The elastic constant C11 of crystals of space group I-4m2 that contain phosphorus and the search for a match

There are 8 crystals of space group I-4m2 that contain phosphorus to choose from. We want one with an elastic constant C11 of 136.2 GPa, give or take 1.0 GPa. Each candidate is calculated in turn with PBE in VASP. Earlier calculations supply one number per candidate: its formation energy. The table gives these numbers.

```
candidate  formation energy (eV/atom)
Al3AsP2                         -0.58
Al5As2P3                        -0.57
AlIn2As2P                       -0.31
Ga2In3P5                        -0.28
In3As2P                         -0.23
Ga3As2P                         -0.36
GaIn2P3                         -0.27
AlGa2As2P                       -0.41
```

Earlier results give a useful hint, at least for crystals of space group I-4m2 that contain phosphorus. The formation energies and elastic constants C11 mostly move in opposite directions. So a candidate with a higher formation energy likely has a lower elastic constant C11. The search begins with Ga2In3P5. The calculation gives 121.6 GPa. Too low. Ga3As2P has a lower formation energy, namely -0.36 eV/atom, so it comes next. It gives 131.7 GPa. Draw a straight line through the last two points. It reaches the target at a formation energy of roughly -0.40 eV/atom. AlGa2As2P, at -0.41 eV/atom, is the closest match left. It gives 133.0 GPa. A linear estimate puts the ideal formation energy at about -0.53 eV/atom. Among those left, Al5As2P3 is nearest with -0.57 eV/atom. It gives 144.0 GPa. The search has not found the crystal it was after. Its formation energy should be between -0.57 eV/atom and -0.41 eV/atom, judging by the results so far and by the rule that steered the search. None of the candidates not yet tried lies there. The nearest result was for AlGa2As2P, at 133.0 GPa.